We seek, among 11 crystals of two elements, a crystal whose bulk modulus is 49 GPa to within 9 GPa. Each candidate is calculated in turn using MACE-MPA-0 in MACE 0.3.16. Earlier calculations give the following values of volume per atom for the candidates.

| candidate | volume per atom (Å³) |
|---|---|
| Ge3Sn5 (P-43m) | 30.427 |
| GaAs (NiAs type) | 19.503 |
| Fe7Co (C2/m) | 11.834 |
| Fe5Ni (Cmmm) | 11.796 |
| RuGe2 (Cmce) | 16.659 |
| NbTe4 (P4/mcc) | 29.457 |
| Sc2O3 (Pbcn) | 11.505 |
| VRu3 (Cu3Au type) | 13.795 |
| NbPt3 (P6_3/mmc) | 15.870 |
| Si2Ge (I-4m2) | 21.270 |
| Si5Ge3 (P-43m) | 21.381 |

In earlier results for crystals of two elements, crystals with a larger volume per atom mostly have a lower bulk modulus. This rule, which applies to crystals of two elements, directs the search.

The first run concerns Si5Ge3 and gives 77 GPa. The value exceeds the target, so the choice moves to a larger volume per atom. NbTe4 (29.457 Å³) gives 43 GPa. This crystal is the one sought, and the search ends.